We have 15 crystals of space group P3m1, and we want the one whose mean nearest-neighbour distance comes to 2.6592 Å, give or take 0.0200 Å. Each candidate gets its own PBE+D3(BJ) calculation in the unnamed plane-wave code. We don't have to calculate the mean atomic mass. It is already known for all candidates:

| candidate | mean atomic mass (u) |
|---|---|
| Nb2SeO3 | 52 |
| ScB5N6 | 15 |
| AlGaTe2 | 88 |
| Ga4Te3S | 87 |
| NbWTe2S2 | 99 |
| Ga3InSeS3 | 62 |
| VPtSe3S | 86 |
| ScInTe3 | 109 |
| Zr2SeS3 | 60 |
| ZrHf3P4I4 | 105 |
| Al3B5Sb8 | 69 |
| Sn5Se3S7 | 70 |
| ZrSn2Se2S4 | 68 |
| In4TeSeS2 | 91 |
| TiSn2SeS5 | 58 |

To choose the next candidate, we lean on earlier results for crystals of space group P3m1, which show that those with a higher mean atomic mass mostly have a larger mean nearest-neighbour distance.

1. First up is ScInTe3, with a mean nearest-neighbour distance of 2.8028 Å.
2. Too high. NbWTe2S2, whose mean atomic mass is 99 u, is lower in mean atomic mass and gives 2.5479 Å.
3. The linear estimate from the last two results is a mean atomic mass of about 103 u. We take ZrHf3P4I4 (105 u), the closest one left, and get 2.6789 Å.

The answer is ZrHf3P4I4, with 2.6789 Å, found after three runs.